# A search among films that contain potassium for a chosen ionisation energy

The task here is to find, among 15 films that contain potassium, a crystal whose ionisation energy is 6.518 eV within 0.200 eV. Each candidate is calculated in turn with HSE06@PBE in GPAW. Before these calculations, the structures were relaxed with a different method, PBE. For each candidate, the band gap is already known from earlier calculations, and we list it below.

```
candidate	crystal structure	film	band gap (eV)
K3P(0001)	P6_3/mmc	15.2 Å	0.8
Rb2KI3(001)	–	11 Å, Rb at the surface	4.8
RbKS(111)	–	9 Å, K at the surface	2.8
KNaCl2(11-20)	R-3m	10.6 Å	5.6
KMgSb(100)	P4/nmm	9.7 Å	1.5
K2SiF6(110)	Fm-3m	11.7 Å	8.9
K2BrCl(110)	P4/mmm	9.8 Å	5.7
KSClO3(001)	–	7 Å, S at the surface	3.6
K4Na2Te3(110)	–	8 Å, K at the surface	2.5
KF(001)	rock salt	10.8 Å	7.1
CsKF2(110)	P4/mmm	11.7 Å	6.3
KNaTe(001)	Pnma	9.4 Å	2.5
KNaGeF6(110)	F-43m	11.7 Å	7.6
KNaSe(100)	Pnma	8.1 Å	2.5
KCl(110)	CsCl type	10.9 Å	5.4
```

Among films that contain potassium, a larger band gap mostly goes with a higher ionisation energy, as earlier results show. This tells us which candidates to try first.

For Rb2KI3(001), the first candidate, the calculation yields 6.170 eV.

This is too low, so the next candidate should have a larger band gap. We take KNaCl2(11-20), with a band gap of 5.6 eV, and obtain 6.981 eV.

Drawing a straight line through the last two results, we expect the target near a band gap of 5.1 eV. The closest remaining candidate is KCl(110) (5.4 eV), which yields 6.578 eV.

This is close enough to the target of 6.518 eV, so this is the crystal we set out to find.